The aim is to find, among 9 crystals of space group P6_3/mmc, one with a volume per atom of 15.5 Å³ within 0.3 Å³. Candidates are calculated one after the other with MS-B86bl in VASP 6.6.1. For all candidates, the mean atomic mass is known in advance:

\begin{tabular}{lr}
\hline
candidate & mean atomic mass (u) \\
\hline
Al3Co & 34.97 \\
TiN & 30.94 \\
Al3Pt & 69.01 \\
YCuO2 & 46.11 \\
Al3Rh & 45.96 \\
SrAuAs & 119.84 \\
Cu & 63.55 \\
HfP & 104.73 \\
ZrP & 61.10 \\
\hline
\end{tabular}

The choice is guided by earlier results for crystals of space group P6_3/mmc, in which a higher mean atomic mass mostly coincides with a larger volume per atom.

For the first candidate, ZrP, the volume per atom comes out as 18.7 Å³.

The value is too high, so we turn to TiN, whose mean atomic mass is lower at 30.94 u. Its result is 11.3 Å³.

From a straight line through the two latest results, the target corresponds to a mean atomic mass of roughly 48.06 u. Among the remaining crystals, YCuO2 (46.11 u) is closest. Its result is 15.7 Å³.

This crystal satisfies the tolerance and is the one looked for, and the search concludes after three runs.